Identification of a crystal with a given shear modulus among crystals of space group R3m that contain sulfur

Calculations with PET-OMAD-S in UPET 0.3.1 are used to find, among 11 crystals of space group R3m that contain sulfur, one with a shear modulus of 19.23 GPa within 2.00 GPa. Each calculation treats a single candidate. From earlier calculations, the volume per atom of the candidates is as follows.

| candidate | volume per atom (Å³) |
|---|---|
| Mg4CdS5 | 23.0 |
| Hf4SeS7 | 22.4 |
| ZnCd3SeS3 | 24.0 |
| Pb4TeSeS2 | 28.2 |
| CdZnS2 | 21.9 |
| Al2CS | 15.3 |
| ZnIn4As4S | 26.7 |
| Ga2CS | 15.8 |
| Hg5Se4S | 28.1 |
| Mg3CdSeS3 | 23.9 |
| In2CS | 20.6 |

The selection relies on a trend found earlier for crystals of space group R3m that contain sulfur: a larger volume per atom mostly accompanies a lower shear modulus.

The first candidate is Hg5Se4S, whose shear modulus comes out as 13.56 GPa. Being below the target, the result points to a crystal with a smaller volume per atom. For ZnCd3SeS3, with 24.0 Å³, the calculation gives 19.82 GPa. Since this crystal matches the target of 19.23 GPa, the search concludes with it.